For W4MoN5 (P-6m2), the biaxial strain in the (0001) plane giving a volume per atom of 10.32 Å³ within 0.02 Å³ is located by calculations with PET-MAD-S 1.6 in UPET. Runs can be performed at -1.6, -0.8, 0, +0.8 and +1.6 %, and at no other setting.

At −0.8 %, the first run yields 10.02 Å³.

It is known that stretching a crystal usually gives it more volume. As the value was too low, the search moved to 0 %, and the result was 10.12 Å³.

The linear estimate from the last two runs is about +1.60 %. The run is made at +1.6 %, the nearest available setting, and gives 10.32 Å³.

The result agrees with the target of 10.32 Å³ within the tolerance, so no further runs were made.